**Picking a crystal by its work function from films that contain arsenic**

Which of 15 films that contain arsenic has a work function of 4.088 eV, within 0.040 eV? The work function is calculated with PBEsol in Quantum ESPRESSO, one candidate at a time. Earlier calculations give the following mean nearest-neighbour distances for the candidates.

| candidate | crystal structure | film | mean nearest-neighbour distance (Å) |
|---|---|---|---|
| Ca3Co6Ge2As4(101) | – | 11 Å, Ge at the surface | 2.361 |
| SrRu2As2(100) | I4/mmm | 8.3 Å | 2.560 |
| Zr4AsN3(10-10) | – | 11 Å, As at the surface | 2.338 |
| Sr4AuAsC2(001) | – | 10 Å, As at the surface | 2.471 |
| SnAs(001) | rock salt | 8.6 Å | 2.803 |
| SrCaNi4As4(010) | C2/m | 6.1 Å | 2.436 |
| ZrRuAs(10-10) | P-62m | 5.7 Å | 2.571 |
| CdSiAs2(11-20) | R3m | 6.1 Å | 2.411 |
| NiAs(11-20) | NiAs type | 3.6 Å | 2.307 |
| RbFe2As2(101) | I4/mmm | 3.6 Å | 2.536 |
| Sc2AlIn3As2N4(010) | – | 10 Å, As at the surface | 2.186 |
| NbAs(110) | I4_1md | 7.3 Å | 2.535 |
| Ta2AsP(100) | Imm2 | 8.4 Å | 2.483 |
| Nb6AsP5(010) | Imm2 | 10.1 Å | 2.477 |
| NbAsP(100) | – | 8 Å, As at the surface | 2.423 |

Earlier results for films that contain arsenic show that those with a larger mean nearest-neighbour distance mostly have a smaller work function. This guides the choice of candidates.

Nb6AsP5(010) comes first and gives 4.622 eV.

Too high, so next comes a crystal with a larger mean nearest-neighbour distance: ZrRuAs(10-10), at 2.571 Å. It gives 3.776 eV.

Linear estimate: mean nearest-neighbour distance ≈ 2.536 Å. Closest remaining candidate: RbFe2As2(101), at 2.536 Å. Result: 4.210 eV.

The result is above the target. We move to a larger mean nearest-neighbour distance and take SrRu2As2(100) (2.560 Å), which gives 4.070 eV.

It meets the target 4.088 eV, and the search ends with this crystal.